## Choice of pressure to reach a specified volume per atom for Ba2FePbO6 (Fm-3m)

For Ba2FePbO6 (Fm-3m), the pressure is sought at which the volume per atom equals 13.6 Å³ within 0.1 Å³. The search uses r2SCAN as implemented in the unnamed code. Only the settings 0, 3, 6, 9 and 12 GPa are available for these runs.

The first run, at 0 GPa, gives 13.9 Å³. It is known that pressure lowers the volume per atom. With the present value too high, the search therefore moves to 3 GPa, which returns 13.6 Å³. The target is reached to within tolerance, and the search ends.